### Thickness of a film with (110) faces required for a given minimum direct gap in Mg3BN3 (P4/mmm)

Calculations (r2SCAN, VASP 6.6.1) are used to find at which thickness of a film with (110) faces the minimum direct gap of Mg3BN3 (P4/mmm) equals 1.69 eV, to within 0.03 eV. No settings other than 4.4, 6.5, 8.7 and 10.9 Å can be run.

At 6.5 Å, 1.47 eV is obtained. Below target. To learn the direction, 4.4 Å is tried next: 1.71 eV. This meets the target of 1.69 eV within the tolerance. No further runs were made.